**The shear modulus of crystals that contain indium: finding a match to a target**

Among 11 crystals that contain indium, one with a shear modulus of 32 GPa, within 5 GPa, is sought. Candidates are calculated one at a time with PET-MAD-S 1.6 in UPET 0.3.1.

Earlier calculations give the mean nearest-neighbour distance of each candidate:

```json
[
  {"candidate": "AlInO3", "structure": "P6_3/mmc", "mean nearest-neighbour distance (Å)": 1.938},
  {"candidate": "Y3Al2InN6", "structure": "P3m1", "mean nearest-neighbour distance (Å)": 2.069},
  {"candidate": "Al2In4SbP5", "structure": "Cm", "mean nearest-neighbour distance (Å)": 2.486},
  {"candidate": "In3Ag3BiSb", "structure": "Pm", "mean nearest-neighbour distance (Å)": 2.835},
  {"candidate": "Sc4InN5", "structure": "I4/m", "mean nearest-neighbour distance (Å)": 2.215},
  {"candidate": "Sc5InN6", "structure": "C2/m", "mean nearest-neighbour distance (Å)": 2.227},
  {"candidate": "In4As3P", "structure": "Pmm2", "mean nearest-neighbour distance (Å)": 2.601},
  {"candidate": "In4Se3S", "structure": "Pm-3m", "mean nearest-neighbour distance (Å)": 2.907},
  {"candidate": "AlInS3", "structure": "R32", "mean nearest-neighbour distance (Å)": 2.457},
  {"candidate": "InAg5", "structure": "R32", "mean nearest-neighbour distance (Å)": 2.931},
  {"candidate": "Al2In3Sb3As2", "structure": "R3m", "mean nearest-neighbour distance (Å)": 2.632}
]
```

The choice is guided by earlier results for crystals that contain indium: where the mean nearest-neighbour distance is larger, values of shear modulus are mostly lower. For In4As3P, the first candidate, the shear modulus is 25 GPa. Too low. Moving to a smaller mean nearest-neighbour distance, the next candidate is Al2In4SbP5 (2.486 Å), which yields 31 GPa. This is the crystal that was looked for, and the search ends.